**Search among crystals that contain indium for a target band gap**

The aim is to find, among 10 crystals that contain indium, one with a band gap of 3.990 eV, within 0.080 eV. Candidates are calculated one after the other with HSE06 in the unnamed plane-wave code. Structural relaxation was done in advance, with PBEsol. Candidates, with their mean atomic mass as already known:

| candidate | mean atomic mass (u) |
|---|---|
| MnIn2O4 (spinel) | 49.80 |
| GaInO3 (P6_3/mmc) | 46.51 |
| GaInN2 (P-3m1) | 53.14 |
| Al2GaInS6 (Cm) | 43.09 |
| Sc2Zn2GaInO8 (Cm) | 38.09 |
| YSc4InN6 (Pm) | 38.97 |
| YAl3In2N6 (Cm) | 40.29 |
| BaHfIn2O6 (P4/mmm) | 64.15 |
| InAu3 (Pmmn) | 176.43 |
| AlInO3 (P6_3/mmc) | 37.96 |

The search is guided by earlier results for crystals that contain indium, in which a higher mean atomic mass mostly came with a smaller band gap.

1. The first candidate is MnIn2O4. Its band gap comes out as 2.205 eV.
2. This is too low, so the next candidate has a lower mean atomic mass: AlInO3, with 37.96 u. It gives 4.009 eV.

The search ends with this crystal.